### Searching among crystals with the Heusler structure that contain copper for a crystal with a chosen elastic constant C44

Among 10 crystals with the Heusler structure that contain copper, one with an elastic constant C44 of 59.1 GPa within 2.0 GPa is sought. The calculations use LDA in GPAW 26.7.0, one candidate at a time. Listed here is formation energy for the candidates, as found in earlier calculations.

```
candidate  formation energy (eV/atom)
Li2CuBi                       -0.2204
HfAlCu2                       -0.3659
NbAlCu2                       -0.0822
TaGaCu2                        0.0730
Ga2CuIr                       -0.2011
TiInCu2                       -0.1844
TiGaCu2                       -0.2857
ZrZnCu2                       -0.2636
Al2NiCu                       -0.4753
TiAlCu2                       -0.3421
```

For crystals with the Heusler structure that contain copper, earlier results indicate that elastic constant C44 mostly falls where formation energy is higher. The search uses this to pick candidates. Starting with HfAlCu2, the calculation gives 78.5 GPa. Since the result is above the target, TiGaCu2 is chosen next for its higher formation energy of -0.2857 eV/atom. Its result is 106.7 GPa. This moved away from the target. Clearly formation energy is not the only factor, as TiGaCu2 shows, and the search continues. Since the result is above the target, TaGaCu2 is chosen next for its higher formation energy of 0.0730 eV/atom. Its result is 58.8 GPa. The search is complete after three runs, since this crystal meets the target.